### Picking a crystal by its mean nearest-neighbour distance among crystals that contain antimony

Out of 9 crystals that contain antimony, we want the one with a mean nearest-neighbour distance of 2.6573 Å, within 0.0400 Å. Candidates are calculated in turn with PET-OMAD-S, using UPET.

Here is the mean atomic mass of every candidate, which we know beforehand.

| candidate | mean atomic mass (u) |
|---|---|
| InSb7 (Im-3m) | 120.89 |
| Cu3SbSe4 (I-42m) | 78.54 |
| Ga3In2AuSb6 (P3m1) | 113.86 |
| RbAg2SbTe4 (I-42m) | 116.67 |
| AlIn2SbAs2 (Imm2) | 88.04 |
| Cs3Sb (Fm-3m) | 130.12 |
| Al4SbP3 (R3m) | 40.33 |
| B3Sb2N (P3m1) | 48.33 |
| AlB3Sb2P2 (Amm2) | 45.61 |

In earlier results for crystals that contain antimony, the mean nearest-neighbour distance was mostly larger where the mean atomic mass was higher. This tells us which candidate to try next.

We start with Cu3SbSe4: 2.4034 Å. That is too low, so the next pick has a higher mean atomic mass: Ga3In2AuSb6, at 113.86 u. It gives 2.6774 Å. That is close enough to 2.6573 Å. This crystal is the answer, and the search took two runs.